Target: a mean nearest-neighbour distance of 1.9759 Å for Li2ZrWO6 (R3), to within 0.0005 Å. Variable: biaxial strain in the (0001) plane. Calculations: MACE-MPA-0, MACE 0.3.16. Calculations are available only at -1.5, -1, -0.5 and 0 %.

Starting at −1.5 %, the value obtained is 1.9687 Å. It is known that stretching a crystal usually moves its atoms apart. As the value so far is too low, the search continued with −0.5 %. The result was 1.9756 Å. This meets the target within the tolerance. No further runs were made.